### Search over strain along [100] under uniaxial stress for a prescribed density of SiGeO4 (Cmmm)

The aim here is to find the strain along [100] under uniaxial stress for which SiGeO4 (Cmmm) has a density of 5.248 g/cm³, to within 0.009 g/cm³. Calculations were carried out with the unnamed plane-wave code at the r2SCAN level. Runs are available at -2.4, -1.2, 0, +1.2 and +2.4 % and at no other settings.

Starting at −2.4 %, we obtain 5.439 g/cm³. Given that stretching a crystal usually lowers its density, and that the value found so far is too high, the search continues at −1.2 %. The result there is 5.393 g/cm³. From the last two runs, a linear estimate puts the target at approximately +2.6 %. At +2.4 %, the closest available setting, the value is 5.250 g/cm³. With the target of 5.248 g/cm³ now matched within the tolerance, the search ends after three runs.

A full record of the runs, in the order in which they were made, is given below.

| strain (%) | density (g/cm³) |
|---|---|
| −2.4 | 5.439 |
| −1.2 | 5.393 |
| 2.4 | 5.250 |